Adjusting the strain along [001] under uniaxial stress to set the uniaxial stress of ZrO2 (I4_1/amd)

For ZrO2 (I4_1/amd), the question is which strain along [001] under uniaxial stress brings the uniaxial stress to 0.8 GPa, within 0.1 GPa. Runs with PET-MAD-S 1.6 in UPET 0.3.1 settle it. Calculations are available only at the following settings: -1, -0.5, +0.5 and +1 %.

We begin at +1 % and obtain 1.2 GPa. The value so far is too high. Since more stretching needs more tensile stress, the next setting lies on the side that corrects this, and it is +0.5 %. It gives 0.6 GPa. Between the results for +0.5 % and +1 %, which are neighbours among the available settings, lies the target of 0.8 GPa. Neither result falls within the tolerance, so no setting satisfies the search. The nearer is +0.5 %, giving 0.6 GPa, and a straight line between the two results would reach the target at about +0.67 %.